Goal: find which of 8 crystals of the Cu3Au type comes to a minimum optical phonon frequency of 149 cm⁻¹, within 4 cm⁻¹. I ran PBE in the unnamed plane-wave code, one candidate after another. The candidates, with their known mean atomic mass:

| candidate | mean atomic mass (u) |
|---|---|
| La3Al | 111 |
| VZn3 | 62 |
| La3Ga | 122 |
| TiZn3 | 61 |
| Sc3Tl | 85 |
| InAg3 | 110 |
| La3Tl | 155 |
| La3In | 133 |

In earlier results for crystals of the Cu3Au type, the minimum optical phonon frequency is mostly lower when the mean atomic mass is higher. This trend guides the choice.

1. First candidate: La3In, with 41 cm⁻¹.
2. That is too low, so next is a crystal with a lower mean atomic mass: VZn3, with 62 u. It gives 149 cm⁻¹.

This crystal is the match, and the search is finished after two runs.